Worked example: the biaxial strain in the (010) plane at which Si9GeC2 (Cm) reaches a given strain normal to the plane

At what biaxial strain in the (010) plane does the strain normal to the plane of Si9GeC2 (Cm) reach 1.77 %, to within 0.20 %? We answer this with calculations using r2SCAN in the unnamed code. The calculations can be carried out only at the following settings: -3, -1.5, +1.5 and +3 %.

Starting at -1.5 %, the result is 0.85 %.

As the current value is too low and a crystal that is stretched in a plane usually gets thinner across it, the search moves to -3 %. This gives 1.87 %.

That result is close enough to the target of 1.77 %, and the search ends after two runs.

By interpolation between the runs made, the value would equal 1.77 % at roughly -2.85 %.